**Lattice parameter a of PtSi (Pnma) as a function of pressure**

This section describes a search for the pressure that brings the lattice parameter a of PtSi (Pnma) to 5.5581 Å, within a tolerance of 0.0050 Å. All runs used PBEsol in the unnamed plane-wave code. Runs could be performed only at 0, 3, 6 and 12 GPa.

Starting at 0 GPa, we obtain 5.5847 Å.
Our value is too high. We know that pressure usually shortens the lattice parameters, so the next setting to try is 6 GPa, and it yields 5.5299 Å.
A straight line through the last two runs reaches the target at about 2.9 GPa. The nearest available setting is 3 GPa, which gives 5.5561 Å.
This value is close enough to the target of 5.5581 Å, and no further runs are needed.